You wanted to know at which share of Ni replaced by Co FeNi6Pt (Fm-3m) has a volume per atom of 11.27 Å³, to within 0.02 Å³. I ran EAM in LAMMPS at several settings to find out. For the setting itself, the options are limited to 0, 16.7, 50, 83.3 and 100 %.

At 50 %, the first result was 11.22 Å³.

Since the value was too low and a single run gives no direction, I tried 16.7 % next and got 11.12 Å³.

On the other side, at 83.3 %, the result was 11.34 Å³, after the last step had gone the wrong way.

Neither of the adjacent settings 50 % and 83.3 % gets within the tolerance, although 11.27 Å³ lies between what they give. The best of them is 50 %, with 11.22 Å³. By linear interpolation the target would be reached at about 64 %, which is not one of the available settings.